Finding the share of Ni replaced by Fe that gives Co3Ni3P4 (Pmm2) a chosen lattice parameter b

We want the share of Ni replaced by Fe at which Co3Ni3P4 (Pmm2) has a lattice parameter b of 6.3833 Å. A deviation of up to 0.0050 Å is acceptable. The calculations use PBE in the unnamed code. Runs are available only at 0, 33.3, 66.7 and 100 %.

The search starts at 100 %, which gives 6.2553 Å. The search starts at the edge of the range of settings. That first value is already too low. So every remaining candidate lies on one side. Next comes 33.3 %. The result is 6.3829 Å. This falls within the tolerance. No further runs are needed.